This section determines the biaxial strain in the (110) plane at which the strain normal to the plane of AlP (zinc blende) reaches 0.673 %, within 0.100 %, using PBE calculations in CP2K 2026.2. Calculations are available only at the settings -2.4, -1.2, +1.2 and +2.4 %.

The opening run is made at +2.4 % and gives -1.227 %. The value obtained so far is too low. Since a crystal that is stretched in a plane usually gets thinner across it, the next run uses +1.2 %, which gives -0.651 %. Following a straight line through the two latest results leads to about -1.6 %. The nearest setting, -1.2 %, produces 0.728 %. The setting -1.2 % satisfies the target, giving 0.728 %. In total, three runs were made.